Which of 13 crystals of space group Cm that contain sulfur has a maximum zone-centre phonon frequency without LO shift of 227.02 cm⁻¹, within 4.00 cm⁻¹? To answer this, we run PET-MAD-S 1.6 calculations in UPET, one candidate at a time. The following table shows the mean nearest-neighbour distance of the candidates, which earlier calculations provide.

| candidate | mean nearest-neighbour distance (Å) |
|---|---|
| Sn4Se3S5 | 2.62 |
| Zn3Hg5Se4S4 | 2.50 |
| Cd7Te5SeS | 2.72 |
| Zn4TeS3 | 2.38 |
| Cd4Pb4SeS7 | 2.63 |
| SnPb5Se3S3 | 2.98 |
| ZnCu2SnSe3S | 2.36 |
| ZnHg2SeS2 | 2.44 |
| Cd10TeSe8S | 2.64 |
| AlGaS3 | 2.29 |
| Sn4Se5S3 | 2.64 |
| Zn6Cd2SeS7 | 2.37 |
| Zn10TeSe8S | 2.44 |

For crystals of space group Cm that contain sulfur, earlier results link a larger mean nearest-neighbour distance to a lower maximum zone-centre phonon frequency without LO shift in most cases, and this guides the choice.

The first candidate is Sn4Se5S3, and its maximum zone-centre phonon frequency without LO shift is 303.87 cm⁻¹. Since the last value is too high, the next candidate is SnPb5Se3S3, with a larger mean nearest-neighbour distance of 2.98 Å. We obtain 209.55 cm⁻¹. With the result below the target, we turn to a smaller mean nearest-neighbour distance. The candidate Cd7Te5SeS has a mean nearest-neighbour distance of 2.72 Å and gives 249.79 cm⁻¹. The search toward the target of 227.02 cm⁻¹ ends without a match. Based on the results and the rule I follow, the mean nearest-neighbour distance should lie between 2.72 Å and 2.98 Å, but none of the candidates I have not yet tried falls there. The closest value belongs to SnPb5Se3S3: 209.55 cm⁻¹.